### Selecting a crystal from crystals that contain gallium by its mean nearest-neighbour distance

To find which of 13 crystals that contain gallium reaches a mean nearest-neighbour distance of 2.41 Å within 0.03 Å, the candidates are calculated in turn with PBEsol in VASP.

The following table gives the mean atomic mass of every candidate, which is known in advance.

```
candidate    structure  mean atomic mass (u)
GaFeCo2           Cmmm                    61
Mn3Ga2Co3N2       Pmmm                    51
Mg14VGa           Amm2                    29
Ga3W2             P4/m                   115
AgGaS2             R3m                    60
AlGa2In9N12       P31m                    57
Sc4GaIn3N8          Pm                    44
GaInN2           I-42d                    53
RbGaH8N4          P4/n                    16
Ga5InSb3P3          Cm                    77
ScGa2InO6           P1                    40
Ga2In2AsN3        Fmm2                    61
GaIn3Sb4           R3m                   113
```

Among crystals that contain gallium, a higher mean atomic mass has mostly gone with a larger mean nearest-neighbour distance in earlier results. This trend guides the choice of candidates. The first calculation is for Ga3W2. Its mean nearest-neighbour distance comes out as 2.56 Å. The last result exceeds the target, so GaIn3Sb4 is calculated next, with a lower mean atomic mass of 113 u. It gives 2.76 Å. With GaIn3Sb4, the result moved away from the target instead of toward it. The mean atomic mass is a useful guide but not a complete one, and the search continues. Since the value is too high, a candidate with a lower mean atomic mass is chosen next. This is Ga5InSb3P3, whose mean atomic mass is 77 u, and its result is 2.45 Å. The result is above the target. The search therefore moves to a crystal with a lower mean atomic mass, GaFeCo2 (61 u), which gives 2.42 Å. With this result inside the tolerance, the crystal is identified, and the workflow stops after four runs.